Finding the pressure at which the volume per atom of MgGa2O4 (spinel) is 10.96 Å³, within 0.03 Å³, took several GFN1-xTB calculations in tblite 0.8.0, which I describe below. The settings open to us are 0, 1.5, 3 and 6 GPa, and no other values can be run.

The first run, at 0 GPa, gave 11.03 Å³. The value so far was too high, and since pressure lowers the volume per atom, the next setting had to lie on the side that corrects this. I chose 1.5 GPa, which gave 10.87 Å³. No setting reached the target in the end. 0 GPa and 1.5 GPa are neighbours among the available settings, and 10.96 Å³ lies between their results, yet neither result falls within the tolerance. The closer of the two is 0 GPa, with 11.03 Å³, and a straight line between them reaches the target at about 0.7 GPa.